## Matching a set transverse speed of sound among crystals that contain copper

Target: a transverse speed of sound of 3.066 km/s, within 0.040 km/s, among 10 crystals that contain copper. Candidates are run one by one with HISS in the unnamed code. Known volume per atom of the candidates, from earlier calculations, is listed below.

```
candidate      structure  volume per atom (Å³)
Sr2NiCuAs2         P-6m2                 21.86
MgCuAgSiSe4          I-4                 23.50
Ga2CuAgTe2S2          C2                 24.19
Sr2NiCuP2          P-6m2                 20.18
Al2Cu2SeS3            C2                 19.28
NiCuPd4Sn2          Pmmm                 15.02
ScCu           CsCl type                 17.42
Sr2NiCuSb2         P-6m2                 25.72
MgCu2SiSe4         I-42m                 22.03
Ga2CuAgTe2SeS         P1                 25.08
```

Earlier results for crystals that contain copper show that those with a larger volume per atom mostly have a lower transverse speed of sound. This guides the choice here.

1. MgCuAgSiSe4 is run first and yields 2.131 km/s.
2. Below the target. A smaller volume per atom is tried with ScCu (17.42 Å³), which gives 3.066 km/s.

This is the crystal that was sought, and the search ends.